**Selecting from crystals of space group P-4m2 by maximum zone-centre phonon frequency without LO shift**

Using PET-MAD-S 1.6 in UPET, the maximum zone-centre phonon frequency without LO shift is calculated for candidates from 12 crystals of space group P-4m2 in turn until one lies within 10.00 cm⁻¹ of 349.74 cm⁻¹.

Earlier calculations give the bulk modulus for every candidate, as shown in the following table.

| candidate | bulk modulus (GPa) |
|---|---|
| ScAlAs2 | 63.08 |
| Sr2CdSe2F2 | 53.59 |
| CdZnS2 | 66.87 |
| Co2NF | 149.05 |
| GeSn2C | 79.78 |
| Hg4Te3S | 41.63 |
| SiSn2Pb | 44.41 |
| GeSn2Pb | 43.17 |
| MgHgS2 | 56.57 |
| Si3Ge | 83.13 |
| Al3Ga3Cd2 | 67.26 |
| RbSrInP2 | 20.33 |

Among crystals of space group P-4m2, a higher bulk modulus has mostly gone with a higher maximum zone-centre phonon frequency without LO shift in earlier results. The choice of candidates follows this trend. The search starts with Co2NF, which gives 797.97 cm⁻¹. To bring the value down, ScAlAs2 is calculated next, with a lower bulk modulus of 63.08 GPa. It yields 344.40 cm⁻¹. This crystal is the one that was looked for, and the search ends here.